Among 12 crystals of space group P3m1 that contain oxygen, we look for a band gap of 3.363 eV, within 0.200 eV. Calculations with r2SCAN in VASP 6.6.1 test the candidates one after another. Each crystal structure was first relaxed with PBEsol, then used in these calculations.

We already have the mean atomic mass for all candidates:

| candidate | mean atomic mass (u) |
|---|---|
| Mg4HfGeO8 | 34.02 |
| AgSbSeO | 81.15 |
| InAgSO | 67.69 |
| Ti2SiPbO8 | 38.25 |
| Hf2Cd3SnO9 | 63.79 |
| LaScO3 | 46.37 |
| AgSbTeO | 93.31 |
| YTlAgAuO4 | 82.77 |
| Hf2Ge3SnO9 | 55.84 |
| Si3SnO8 | 27.58 |
| AgSbSO | 69.42 |
| ScBi3O6 | 76.79 |

Among crystals of space group P3m1 that contain oxygen, a higher mean atomic mass mostly goes with a smaller band gap. Earlier results show this. We use it to pick the next candidate.

1. The search begins with LaScO3. It gives 4.012 eV.
2. Above target, so the search turns to a higher mean atomic mass. Hf2Ge3SnO9 has 55.84 u and gives 3.240 eV.

This is within the tolerance. It is the crystal we were looking for.